To find a crystal with a minimum direct gap of 2.620 eV (tolerance 0.090 eV) among 10 crystals that contain selenium, we calculated candidates individually with PBE+D3(BJ) in CP2K 2026.2. The crystal structures used here had previously been relaxed with PBEsol. The mean atomic mass of each candidate is already known and listed below.

```
candidate,mean atomic mass (u)
Zn3TeSeS (P3m1),72.5
AlGaSe3 (Cm),66.7
Zn3HgSe4 (Pm),89.1
Mg5SeS4 (R3m),32.9
ZnHgSiSe2S2 (P-4),73.7
Zn2HgSe3 (Imm2),94.7
AlInAg2Se4 (I-4),84.2
Na2Li2SeO (R3m),25.8
Mg3Se2S (Cmc2_1),43.8
MgSe2O5 (C2/c),32.8
```

Among crystals that contain selenium, a higher mean atomic mass has mostly gone with a smaller minimum direct gap in earlier results. The search was guided by this relation.

For MgSe2O5, the first candidate, the calculated minimum direct gap is 3.454 eV. Next, Mg3Se2S was chosen for its higher mean atomic mass of 43.8 u, since the previous value was too high. It yields 2.692 eV. Accordingly, this is the crystal being sought, found after two runs.